# Controlling the band gap of InS (single layer) with the strain along the line at right angles to a shortest lattice vector under uniaxial stress

For InS (single layer), we look for the strain along the line at right angles to a shortest lattice vector under uniaxial stress that brings the band gap to 1.795 eV, allowing a tolerance of 0.010 eV. Each run is a PBE calculation in GPAW. Calculations can be run only at the settings -1.6, -0.8, 0, +0.8 and +1.6 %.

A first run at +0.8 % gives a value of 1.652 eV.

We are too low so far, but one point alone does not show the direction. A run at +1.6 % gives 1.596 eV.

If we draw a straight line through the last two results, it meets the target near -1.24 %. We therefore run at -1.6 %, the closest available setting, and obtain 1.790 eV.

This value is close enough to the target, so the search is finished.

All runs described above are summarised in the next table, in the order in which they were made.

```
strain (%)  band gap (eV)
0.8                 1.652
1.6                 1.596
-1.6                1.790
```